Screening crystals of space group P6/mmm for a target shear modulus

Among 16 crystals of space group P6/mmm, the one with a shear modulus of 87.02 GPa, within 4.00 GPa, was sought by calculating one candidate after another with PET-OMat-S in UPET. Earlier calculations give the formation energy of every candidate, and these values are collected in the following table.

```
candidate     formation energy (eV/atom)
DyLuIr6B4                         -0.687
TbYZn4                            -0.403
LuCo3P2                           -0.794
CaHfPd10                          -0.296
MgCo6Sn6                          -0.042
YPd4B                             -0.630
LuCu5                             -0.189
La2Zn3Pd4Ge3                      -0.639
CeYCo6B4                          -0.489
CaHfPt10                          -0.452
CaHfNi10                          -0.189
LaFe3Sn2                          -0.037
RbLi4La                            0.216
LaTiPb4                            0.013
PrNi2Si3                          -0.583
LiCu2                              0.008
```

Earlier results for crystals of space group P6/mmm show that those with a higher formation energy mostly have a lower shear modulus, and this guided the choice of candidates.

CaHfPd10 is taken first, and its shear modulus comes to 52.13 GPa.

The value is too low, which points to a crystal with a lower formation energy, and La2Zn3Pd4Ge3, whose formation energy is -0.639 eV/atom, yields 35.16 GPa.

The result for La2Zn3Pd4Ge3 moved away from the target, against the rule of thumb, so the formation energy is evidently not all that counts. The search goes on. Since the result lies below the target, the next candidate has a lower formation energy. It is LuCo3P2, at -0.794 eV/atom, and it gives 86.85 GPa.

That matches 87.02 GPa within the tolerance, so this crystal is the one being looked for.